Using LDA in VASP, we determine the pressure at which Si4Ge4SnC (R3m) attains a mean nearest-neighbour distance of 2.2547 Å, to within 0.0040 Å. We compute this quantity only at 0, 3, 6 and 9 GPa.

Starting at 0 GPa, we obtain a value of 2.2646 Å. Because pressure usually brings the atoms closer together and the present value is too high, we choose 6 GPa as the next setting. It gives 2.2221 Å.

We place the next run at 3 GPa, between 0 GPa and 6 GPa, whose results bracket the target, and obtain 2.2421 Å. No setting meets the tolerance. The target of 2.2547 Å lies between the results for the neighbouring settings 0 GPa and 3 GPa, but neither falls close enough. The closest is 0 GPa, with 2.2646 Å, and a straight line between the two results reaches the target at about 1.3 GPa.